Calculations with PBE in GPAW determine at which share of Ge replaced by Si the volume per atom of BaAlGe (P-6m2) reaches 28.223 Å³ within 0.050 Å³. Computations were restricted to 0, 33.3, 66.7 and 100 %.

The first run, at 0 %, gives 28.882 Å³. With the first run at an end of the range and its value too high, the remaining candidates all lie on one side. 33.3 % comes next and yields 28.543 Å³. From a straight line through the last two results, the target lies at about 65 %. We run at 66.7 %, the nearest setting available, and obtain 28.241 Å³. This lies within tolerance, so the search stops after three runs.

Below, each run is listed in the order in which it was carried out.

| share replaced (%) | volume per atom (Å³) |
|---|---|
| 0 | 28.882 |
| 33.3 | 28.543 |
| 66.7 | 28.241 |